Among 8 crystals of space group P-6m2, the aim was to find one with a minimum direct gap of 0.80 eV, within 0.07 eV. Each candidate was calculated separately with r2SCAN+D4 in VASP 6.6.1.

From earlier calculations, the volume per atom of every candidate was already known. These values are listed below.

| candidate | volume per atom (Å³) |
|---|---|
| LiAl2AgO4 | 10.26 |
| KCdCO3F | 13.88 |
| GaBAsN | 16.15 |
| Al2SeS | 23.40 |
| Al2AgAuO4 | 10.96 |
| InSe | 29.81 |
| Al2CuAgO4 | 10.35 |
| CsCdCO3F | 15.65 |

Among crystals of space group P-6m2, a larger volume per atom had mostly come with a smaller minimum direct gap in earlier results, so this trend was followed when picking candidates.

The search began with Al2AgAuO4. Its minimum direct gap came out as 2.20 eV. To bring the value down, a candidate with a larger volume per atom was needed. The choice was Al2SeS, at 23.40 Å³, and its result was 2.73 eV. For Al2SeS, the result went the wrong way, against the rule of thumb. The volume per atom was therefore not the whole story, and the search continued. To bring the value down, a candidate with a larger volume per atom was needed. The choice was InSe, at 29.81 Å³, and its result was 0.84 eV. The result was within the tolerance, so this crystal was the one looked for.